At which thickness of a film with (10-10) faces does the band gap of GaAs (wurtzite) reach 1.63 eV, within 0.05 eV? This is answered here by calculations with LDA in CP2K. All structures were first relaxed with PBEsol. Only then were the listed properties calculated, with a different method. Calculations are available only at the following settings: 3.5, 6.9, 10.4 and 13.9 Å.

The search starts at 13.9 Å, and the value there is 0.70 eV. Run one used an extreme setting and fell short of the target. With only one direction left to try, 6.9 Å came next and gave 1.02 eV. The value came closer to the target but did not reach it, so the next run is at 3.5 Å, further along. The result is 1.66 eV. This meets the target within the tolerance, and the search stops after three runs.